## Value of the biaxial strain in the (001) plane for a chosen maximum atomic spin moment in MnB (Pnma)

Which biaxial strain in the (001) plane gives MnB (Pnma) a maximum atomic spin moment of 1.84 μB, within 0.01 μB? Runs with PBEsol in GPAW 26.7.0 settle the question. Calculations are available only at the following settings: 0, +1.5, +3 and +4.5 %.

The run at 0 % comes first and gives 1.76 μB.

A value that is too low at an extreme setting leaves one direction open. The search moves to +3 %, which gives 1.84 μB.

The result meets the target of 1.84 μB within the tolerance, so no further run is needed. The search took two runs.